## Volume per atom of SnPbSeS (Pm) versus biaxial strain in the (001) plane: search for a target value

Runs with rev-vdW-DF2 in VASP determine at which biaxial strain in the (001) plane the volume per atom of SnPbSeS (Pm) comes to 26.42 Å³, within 0.06 Å³. Calculations are available only at -3, -2, -1 and 0 %.

The run at 0 % comes first and gives 26.84 Å³. The value so far is too high. Since stretching a crystal usually gives it more volume, the next setting is -2 %, which gives 26.04 Å³.

A linear estimate from the last two runs gives about -1.0 %. The closest setting available is -1 %, which yields 26.43 Å³. With the target of 26.42 Å³ met within tolerance, no further run is needed. The search took three runs.

All runs described above, in the order performed:

| strain (%) | volume per atom (Å³) |
|---|---|
| 0 | 26.84 |
| -2 | 26.04 |
| -1 | 26.43 |